Finding the share of Si replaced by Sn that gives Si3GeO8 (P2/m) the wanted formation energy

Goal: find the share of Si replaced by Sn that brings the formation energy of Si3GeO8 (P2/m) to -2.3728 eV/atom, give or take 0.0700 eV/atom. Method: PBEsol, code: the unnamed code. Only 0, 33.3, 66.7 and 100 % are available as settings for a run.

At 66.7 % the result is -1.9087 eV/atom. Above target. To learn which way the value moves, we run at 100 % as well and obtain -1.7087 eV/atom. The last step went the wrong way, so we go to the other side, to 33.3 %. It gives -2.1698 eV/atom. A linear estimate from the last two runs points to about 4 %. We run at the closest available setting, 0 %, and get -2.5055 eV/atom. Between the neighbouring settings 0 % and 33.3 % the result passes through -2.3728 eV/atom, but neither run lands within the tolerance. The nearest is 0 % with -2.5055 eV/atom. A straight line between the two results puts the crossing at about 13 %. No setting is found.